# Finding the share of P replaced by As that gives AlGa3P4 (P-43m) the wanted mean nearest-neighbour distance

At which share of P replaced by As does the mean nearest-neighbour distance of AlGa3P4 (P-43m) reach 2.4315 Å, within 0.0030 Å? We answer this with PBE calculations in GPAW. We can run the calculations only at 0, 25, 50, 75 and 100 %.

Starting at 75 %, we obtain 2.4419 Å. Since the value is too high and one point gives no direction, we add a run at 100 %, which yields 2.4887 Å. That step takes us away from the target, so we go the other way, to 25 %, and obtain 2.4079 Å. A straight line through the last two points meets the target at roughly 47 %. At 50 %, the nearest setting, we get 2.4250 Å. No setting reaches 2.4315 Å within the tolerance. The target lies between the results for 50 % and 75 %, but neither comes close enough. The closest is 50 %, with 2.4250 Å. A straight line between the two results reaches 2.4315 Å at about 60 %.